## Finding a crystal with a given effective hole mass among crystals of space group P2/m

The aim is to find which of 8 crystals of space group P2/m has an effective hole mass of 0.506 mₑ, within 0.050 mₑ. The effective hole mass is calculated with PBE in CP2K 2026.2, one candidate at a time. Before these calculations, all structures were relaxed with PBEsol.

For each candidate, the band gap has been computed before. The following table lists these values.

```json
[
  {"candidate": "Y6ScGaN8", "band gap (eV)": 0.306},
  {"candidate": "Li4YNbN4", "band gap (eV)": 1.050},
  {"candidate": "Li4ScNbN4", "band gap (eV)": 0.956},
  {"candidate": "HfSn3O8", "band gap (eV)": 1.500},
  {"candidate": "Y6ScInN8", "band gap (eV)": 0.465},
  {"candidate": "HfTi3O8", "band gap (eV)": 1.941},
  {"candidate": "HfSi3O8", "band gap (eV)": 1.764},
  {"candidate": "SrCaMg4Bi4", "band gap (eV)": 0.556}
]
```

The search is guided by a trend seen in earlier results for crystals of space group P2/m, where a larger band gap mostly comes with a larger effective hole mass.

Starting with Y6ScGaN8, we obtain 0.379 mₑ.

Since the last result is too low, Y6ScInN8 is chosen next for its larger band gap of 0.465 eV. The calculation gives 0.437 mₑ.

Joining the last two results with a straight line points to a band gap of about 0.654 eV. Among those still untried, SrCaMg4Bi4 (0.556 eV) is nearest, and its result is 0.106 mₑ.

The result for SrCaMg4Bi4 went in the opposite direction to what the rule of thumb suggests, so the band gap is not the whole story. We go on with the search. To raise the value toward the target, we move to a larger band gap with Li4ScNbN4, whose band gap is 0.956 eV. Its result is 0.490 mₑ.

This crystal meets the requirement, and the search is complete after four runs.